**Tuning the lattice parameter a of SrF2 (fluorite) through the share of F replaced by Cl**

For SrF2 (fluorite), the goal is a lattice parameter a of 6.8198 Å within 0.0500 Å, and PET-OMAD-S calculations in UPET 0.3.1 are used to find the share of F replaced by Cl that achieves it. Only the settings 0, 25, 50, 87.5 and 100 % were available for the calculations, and any answer must be drawn from them.

At 50 %, the initial run gives 6.4446 Å. Since the value is too low and one point gives no direction, we try 25 % next, which yields 6.1569 Å. A straight line through the last two runs reaches the target at about 83 %. The nearest available setting is 87.5 %, which gives 6.7950 Å. The result falls within the tolerance, which ends the search after three runs.